Control of the mean nearest-neighbour distance of PbS (rock salt) by way of the pressure

The task is to determine the pressure that brings the mean nearest-neighbour distance of PbS (rock salt) to 2.9497 Å ± 0.0030 Å, by calculations with r2SCAN in VASP. No setting other than 0, 1, 2 and 3 GPa is available for a run.

Run one is made at 3 GPa and gives 2.9410 Å. It is established that pressure usually brings the atoms closer together. With the value so far too low, the search continues at 1 GPa. The result is 2.9708 Å. By a linear estimate from the two most recent runs, the target lies at about 2.4 GPa. At 2 GPa, the nearest available setting, the result is 2.9554 Å. The target of 2.9497 Å falls between the results of the neighbouring settings 2 GPa and 3 GPa. Both results lie outside the tolerance, so no setting is found. Of the two, 2 GPa comes closest, with 2.9554 Å. Interpolating linearly gives about 2.4 GPa.